### Density of PbSe (rock salt) as a function of strain along [111] under uniaxial stress

The aim of this series of runs is to find the strain along [111] under uniaxial stress at which the density of PbSe (rock salt) reaches 8.26 g/cm³, within 0.01 g/cm³. Each run is an N12 calculation in VASP. Because runs are possible only at -3.6, -2.4, -1.2 and 0 %, any setting outside this list lies beyond what the data set can address.

The first run, at 0 %, gives 8.20 g/cm³. The value so far was too low, and since stretching a crystal usually lowers its density, the search moved to −2.4 %, which gave 8.26 g/cm³. As this lies within the tolerance of the target, the search ended at this point.